The aim is a maximum zone-centre phonon frequency without LO shift of 352.2 cm⁻¹, within 30.0 cm⁻¹, among 10 crystals of two elements. Each candidate gets its own r2SCAN calculation in VASP 6.6.1.

Known volumes per atom of the candidates, taken from earlier calculations:

```
candidate  structure  volume per atom (Å³)
FeF2          rutile                11.986
TaS        NiAs type                15.334
SiO2          P3_221                12.658
Al3W          I4/mmm                14.899
LuC2          I4/mmm                12.792
MgZr         WC type                22.203
LiAl           Fd-3m                15.939
VAl2          P6/mmm                14.471
NiP2            C2/c                14.637
ZrO2        P4_2/nmc                11.301
```

Guiding the choice: in earlier results for crystals of two elements, those with a larger volume per atom mostly had a lower maximum zone-centre phonon frequency without LO shift. A first calculation on MgZr returns 233.6 cm⁻¹. With the value too low, LiAl comes next for its smaller volume per atom of 15.939 Å³, and it gives 367.9 cm⁻¹. Found it. This crystal meets the tolerance after two runs.